## Biaxial strain in the (0001) plane as a means to set the maximum zone-centre phonon frequency without LO shift of InSe (P-6m2)

For InSe (P-6m2), the maximum zone-centre phonon frequency without LO shift is to reach 228.86 cm⁻¹, within 1.00 cm⁻¹. The biaxial strain in the (0001) plane needed for this is found with PBE+D3(BJ) calculations in VASP. Values can be obtained at -3, -1.5, 0, +1.5 and +3 %, but not in between.

The first setting is 0 %. It gives 222.62 cm⁻¹. This is too low. One run does not show which way to go. So a second run is made at +1.5 %. It gives 217.17 cm⁻¹. A straight line through the last two runs reaches the target at about -1.7 %. The nearest setting available is -1.5 %. It gives 228.78 cm⁻¹. This meets the target of 228.86 cm⁻¹ within the tolerance. The search is complete.